### Setting pressure so that AlIn2AsP2 (P3m1) has the wanted minimum direct gap

HSE06@PBE calculations in GPAW 26.7.0 are used to find the pressure at which AlIn2AsP2 (P3m1) has a minimum direct gap of 1.763 eV, to within 0.020 eV. Geometry relaxation was done separately, with r2SCAN. Only the settings 0, 1.5, 3 and 6 GPa are open for runs.

Starting at 0 GPa, the result is 1.330 eV. The first run used a setting at one end of the available range, and its value came out too low. Only settings on one side remain, so the next run uses 3 GPa. It gives 1.565 eV. From a linear estimate, the target lies at about 5.5 GPa. Running the nearest setting, 6 GPa: 1.762 eV. This is within the tolerance, so the search ends.